### Adjusting share of Pb replaced by Sr to reach a set longitudinal speed of sound for PbS (rock salt)

Objective: a longitudinal speed of sound of 3.66 km/s ± 0.07 km/s for PbS (rock salt), reached by adjusting the share of Pb replaced by Sr. Method: PBEsol, run in Quantum ESPRESSO. Runs can only be made at the following settings: 0, 25, 75 and 100 %.

At 25 %, the first calculation yields 3.87 km/s. The result lies above the target. A second run at 100 % is made to find the direction and yields 5.16 km/s.

The step was in the wrong direction. A run at 0 %, on the other side, returns 3.67 km/s. This is within tolerance of the target, and the search ends.